Among 11 films with (010) faces that contain antimony, one with a work function of 4.331 eV, within 0.040 eV, is sought. Each candidate gets its own PBE calculation in VASP. Known mean nearest-neighbour distance of the candidates, taken from earlier calculations:

```
candidate	crystal structure	film	mean nearest-neighbour distance (Å)
GeSnSb2Te5(010)	Cm	9.3 Å	2.89
Ga4InSb2As3(010)	Imm2	6.4 Å	2.57
Sb4Te5Se(010)	C2/m	6.3 Å	2.84
BaSb2(010)	C2/m	5.1 Å	3.06
Fe2Sb3P(010)	–	13 Å, P at the surface	2.41
InAlSb2(010)	Cm	11.5 Å	2.86
TaNbSb2(010)	Imm2	3.7 Å	2.75
BiSb3Te3Se3(010)	Cm	6.3 Å	2.72
Ba4Al2SbAs(010)	–	10 Å, As at the surface	3.09
Al2Ga4Sb4AsN(010)	–	9 Å, N at the surface	2.46
InSb(010)	Pmmn	15.0 Å	3.03
```

Among films with (010) faces that contain antimony, a larger mean nearest-neighbour distance has mostly gone with a smaller work function in earlier results, so that guides which candidate to try.

The first candidate is TaNbSb2(010). Its work function comes out as 4.812 eV. That is too high, so the next candidate should have a larger mean nearest-neighbour distance: GeSnSb2Te5(010), with 2.89 Å, which gives 4.669 eV. The value lies above the target. A larger mean nearest-neighbour distance is called for, and InSb(010), at 3.03 Å, gives 4.320 eV. This is the crystal sought, and the search ends.